Search for the biaxial strain in the (001) plane that gives MgZnO2 (P4/mmm) the wanted maximum zone-centre phonon frequency without LO shift

At which biaxial strain in the (001) plane does the maximum zone-centre phonon frequency without LO shift of MgZnO2 (P4/mmm) reach 483.8 cm⁻¹, within 3.0 cm⁻¹? This was determined with PET-OMat-S+D3(BJ) calculations in UPET 0.3.1. Runs are restricted to -3, -1.5, 0, +1.5 and +3 %.

At 0 %, the initial value is 507.6 cm⁻¹.

Because the value is too high and one point alone gives no direction, the next run is placed at +3 %. It yields 551.8 cm⁻¹.

The linear estimate based on the last two runs is about −1.6 %. Running at the nearest available setting, −1.5 %, yields 485.7 cm⁻¹.

The result meets the target of 483.8 cm⁻¹ within the tolerance, which ends the search.